Finding the thickness of a film with (001) faces that gives Ga2O3 (C2/m) a target minimum direct gap

At what thickness of a film with (001) faces does the minimum direct gap of Ga2O3 (C2/m) reach 2.06 eV, to within 0.02 eV? This is answered with a series of r2SCAN+D3(BJ) calculations in the unnamed plane-wave code. These calculations start from structures that had already been relaxed with r2SCAN. The permitted settings are fixed at 5.6, 11.3, 16.9 and 22.6 Å, and no other values can be requested.

At 22.6 Å, the initial run yields 1.76 eV.

With the first run at the limit of the range giving too low a value, the remaining settings all lie on one side of it. Of these, 16.9 Å is taken next. The result is 1.77 eV.

Still short of the target, although the direction was correct. A run further on, at 11.3 Å, returns 1.80 eV.

The change was in the right direction but too small, so we go further, to 5.6 Å, which yields 2.06 eV.

This lies within the tolerance, so the search ends.